Goal: the pressure at which the elastic constant C12 of NiAs (NiAs type) reaches 150.3 GPa, within 2.0 GPa. Calculations with PBEsol in VASP answer this. Calculations can be run at 0, 2, 4 and 8 GPa and at no other settings.

Run 1 at 4 GPa gives 155.3 GPa. This is too high, and one run does not show which way to go, so a second run follows at 8 GPa. It gives 176.8 GPa. The last step went the wrong way, so the next run is at 0 GPa, on the other side. It gives 133.5 GPa. The results at 0 GPa and 4 GPa bracket the target. A run at 2 GPa, between the two, gives 144.5 GPa. The search ends without a match. Between the neighbouring settings 2 GPa and 4 GPa the result crosses 150.3 GPa, but neither falls within tolerance. 4 GPa comes closest, with 155.3 GPa, and a straight line between the two gives about 3.1 GPa.